Calculations with EAM in LAMMPS were run on 13 crystals that contain silver, one at a time, to find one whose density reached 18.10 g/cm³ within 0.40 g/cm³.

Candidates, with their mean atomic mass already known:

| candidate | mean atomic mass (u) |
|---|---|
| Ag3Au (Pmmn) | 130.15 |
| AlCu4Ag (Pm) | 64.84 |
| CoCu2Ag3 (P4mm) | 84.94 |
| Ag2Au3Pt (P4mm) | 166.96 |
| AgAu3 (C2/m) | 174.69 |
| Al2Cu2Ag (R3m) | 57.79 |
| Ta2Al5Ag (P4/mmm) | 75.58 |
| Al3Cu3Ag (R3m) | 54.21 |
| AlCu2Ag (R-3m) | 65.49 |
| AgPd (R-3m) | 107.15 |
| AgAu6 (C2/m) | 184.24 |
| AlCuAg (R3m) | 66.13 |
| AgAu2PdPt2 (Amm2) | 166.40 |

Previous results for crystals that contain silver had shown that the density was mostly higher where the mean atomic mass was higher. This was used to pick candidates.

Started with AgAu2PdPt2, which gave 17.44 g/cm³.

Result too low. Moved to a higher mean atomic mass with AgAu3 (174.69 u): 17.24 g/cm³.

AgAu3 went the wrong way, against the rule of thumb. The mean atomic mass evidently did not decide the result alone. Continued. To bring the value up toward the target, a higher mean atomic mass was tried: AgAu6, at 184.24 u, which gave 18.12 g/cm³.

Its result lay within the tolerance, so this was the crystal looked for. The search ended after three runs.